Matching a set estimated Vickers hardness within crystals that contain antimony

Among 9 crystals that contain antimony, an estimated Vickers hardness of 5.78 GPa (tolerance 0.10 GPa) is sought. Each candidate is calculated in turn with LDA using CP2K. The table lists the formation energy of every candidate, taken from earlier calculations.

| candidate | structure | formation energy (eV/atom) |
|---|---|---|
| Al6SbAs4P | C222 | −0.453 |
| Al4SbAs3 | Cm | −0.403 |
| Ga4SbAsP2 | P-42m | −0.283 |
| GaAlSb2 | Pmn2_1 | −0.162 |
| In2SbP | P-4m2 | −0.117 |
| Al2GaInSb4 | Cm | −0.155 |
| Ga4SbAsP2 | I-4 | −0.308 |
| AlGa2In3Sb6 | P31m | −0.105 |
| AlGaIn2Sb2As2 | Pmm2 | −0.188 |

For crystals that contain antimony, previous results link a higher formation energy to a lower estimated Vickers hardness in most cases, which informs the next choice.

Starting with AlGa2In3Sb6 gives an estimated Vickers hardness of 3.92 GPa. Too low. The next choice is Ga4SbAsP2 (P-42m), whose formation energy is lower at −0.283 eV/atom. It yields 6.99 GPa. From the last two points, a linear estimate points to a formation energy of roughly −0.213 eV/atom. AlGaIn2Sb2As2, with −0.188 eV/atom, is the nearest candidate left. Its result is 4.38 GPa. After three runs, no match was found. The results so far and the rule that guided the search place the wanted formation energy between −0.283 eV/atom and −0.188 eV/atom, and no untried candidate falls in that range. The closest result was that of Ga4SbAsP2 (P-42m), at 6.99 GPa.